This search looks for the biaxial strain in the (001) plane that brings the volume per atom of CoSi2 (fluorite) to 12.29 Å³, to within 0.03 Å³, using AM05 in SIESTA 5.4.2. Because runs can only be performed at -4.5, -3, -1.5 and 0 %, the question comes down to choosing among these settings.

A first calculation at 0 % yields 12.48 Å³. So far the result is too high. Physics offers a guide here: stretching a crystal usually gives it more volume. Following that hint, the next run uses -3 % and yields 12.21 Å³. Fitting a straight line to the last two points puts the target near -2.1 %. At -1.5 %, the nearest setting available, the result is 12.34 Å³. The search closes without a match. The target of 12.29 Å³ lies between the results for -3 % and -1.5 %, two adjacent settings, but both miss by more than the tolerance allows. Of the pair, -1.5 % comes nearest with 12.34 Å³. Interpolating linearly between them puts the target at about -2.1 %.